## Locating the uniaxial strain along z at which SrTiO3 (cubic perovskite) attains a given shortest interatomic distance

The uniaxial strain along z at which the shortest interatomic distance of SrTiO3 (cubic perovskite) attains 1.911 Å, within 0.003 Å, was located by means of PBEsol calculations in the unnamed plane-wave code. Runs are available at -3, -2.4, -1.8, -1.2, -0.6 and 0 % and at no other settings.

The first run was performed at -0.6 % and gave 1.934 Å. It is known that stretching a crystal usually moves its atoms apart. With the current value too high, the search moved to -2.4 %, where the result was 1.899 Å. From a linear estimate through the last two runs, the target should be reached at roughly -1.78 %. At -1.8 %, the closest accessible setting, the value was 1.911 Å. The result is within the tolerance, and no further runs were needed. In total the search took three runs.